Finding the share of S replaced by Se that gives KNaH2S2 (Pm) a specified mean nearest-neighbour distance

The task is to find the share of S replaced by Se at which the mean nearest-neighbour distance of KNaH2S2 (Pm) reaches 1.8540 Å, within 0.0050 Å. This is answered by calculations with r2SCAN in the unnamed code. Only the settings 0, 25, 50, 75 and 100 % are available for the runs.

Starting at 25 %, the calculation gives 1.8647 Å.

The value is too high, and with only one run the direction is undetermined. The second run, at 50 %, gives 1.8941 Å.

The change was in the wrong direction. A run on the other side, at 0 %, yields 1.8414 Å.

The search ends without a setting that reaches 1.8540 Å within the tolerance. Between the neighbouring settings 0 % and 25 % the target is crossed, but neither result is close enough. Of the two, 25 % comes closest with 1.8647 Å. Interpolating linearly gives about 14 %.